The task is to find, among 12 crystals of four elements, a crystal whose transverse speed of sound is 1.831 km/s, allowing a deviation of 0.100 km/s. We calculate the candidates one after another with LDA in SIESTA. The table below lists the volume per atom of each candidate, as known from earlier calculations.

```
candidate,volume per atom (Å³)
Zn2SiSnP4 (I-4),20.12
LiAgPbN2 (P-4m2),14.56
LiAgSnN2 (P-4m2),13.54
CdAg2GeTe4 (I-42m),30.89
Zn5Hg2TeS6 (R3m),21.74
LiAgGeN2 (P-4m2),11.70
Ba2CaMoO6 (Fm-3m),14.14
LiIn3P2Te2 (P-4m2),27.81
ZrMoCN (R3m),10.94
MgCu2SiS4 (I-42m),18.05
YSc2InN4 (P4/mmm),12.17
Ba2BiAsO6 (Fm-3m),14.22
```

To choose among the candidates, we can draw on earlier results for crystals of four elements. In these, crystals with a larger volume per atom mostly have a lower transverse speed of sound. Our starting candidate is YSc2InN4, whose transverse speed of sound is found to be 4.699 km/s. This is too high, so we next choose a crystal with a larger volume per atom: CdAg2GeTe4, whose volume per atom is 30.89 Å³. It gives 1.450 km/s. A linear estimate from the last two results suggests a volume per atom of roughly 28.69 Å³. Among those left, LiIn3P2Te2 is the nearest, at 27.81 Å³. Its result is 1.813 km/s. This crystal therefore meets the target of 1.831 km/s, and the search is complete. It took three runs.